**Biaxial strain in the (0001) plane needed for a given density in LuYAl2O6 (P-3m1)**

Which biaxial strain in the (0001) plane gives LuYAl2O6 (P-3m1) a density of 5.888 g/cm³, within 0.010 g/cm³? Runs with MACE-MPA-0 in MACE settle it. Calculations can be done at -3.6, -2.4, -1.2 and 0 % and at no other setting.

The first run, at -3.6 %, gives 6.073 g/cm³. -2.4 % comes next, because stretching a crystal usually lowers its density and the value so far is too high. It gives 6.001 g/cm³.

A straight line through the two latest runs points to about -0.5 %. The run at 0 %, closest to it, gives 5.860 g/cm³. With the target between -2.4 % and 0 %, -1.2 % is tried next. It gives 5.929 g/cm³. No setting meets the target. -1.2 % and 0 % are neighbours, and the target lies between their results, but neither is within the tolerance. The closest is 0 %, with 5.860 g/cm³. A straight line between the two results reaches 5.888 g/cm³ at about -0.5 %.